## How to find the biaxial strain in the (0001) plane that gives GaInAsP (R3m) a wanted strain normal to the plane

Here we search for the biaxial strain in the (0001) plane that gives GaInAsP (R3m) a strain normal to the plane of −0.8 %, with a tolerance of 0.1 %, by running PET-MAD-S 1.6 calculations in UPET. Runs are available at -1.5, -0.75, +0.75 and +1.5 % and at no other settings.

A first calculation at −0.75 % yields 0.4 %. Our current value is too high. Because a crystal that is stretched in a plane usually gets thinner across it, the next run uses +1.5 %, and the result is −0.8 %. This result is close enough to the target, so the search stops after two runs.